Target minimum direct gap among crystals that contain silicon

This page records a search among 11 crystals that contain silicon for a minimum direct gap of 1.21 eV, with a tolerance of 0.20 eV. Each candidate is calculated in turn with PW91 in SIESTA 5.4.2. The crystal structures were relaxed beforehand with PBE. The following table lists the candidates together with their mean atomic mass, known beforehand.

```
candidate,structure,mean atomic mass (u)
Si5Ge,P3m1,35.5
SiGeO4,F-43m,27.5
HfTi2SiO8,C2/m,35.9
ZnSiN2,R3m,30.4
K2BaSi4,Ima2,46.8
Si2PbC3,Imm2,49.9
SiO2,Pna2_1,20.0
SiGe3,P-3m1,61.5
Si3Ge3N8,Pm,29.6
CaSc2Si2O8,P-3c1,24.2
BaSc2Si2O8,P-3c1,31.6
```

Previous results for crystals that contain silicon point to a trend: a higher mean atomic mass mostly comes with a smaller minimum direct gap. The search follows this trend. Starting with SiGe3, the result is 0.17 eV. This is below the target, so we move to a crystal with a lower mean atomic mass, namely Si2PbC3 (49.9 u), which gives 0.74 eV. The linear estimate from the last two results is a mean atomic mass of about 40.3 u. The closest remaining candidate is HfTi2SiO8, at 35.9 u, which gives 1.78 eV. From a straight line through the last two results, the mean atomic mass we want is about 43.6 u. The nearest remaining candidate is K2BaSi4 (46.8 u), giving 1.32 eV. This is the crystal we were looking for, so the search ends here.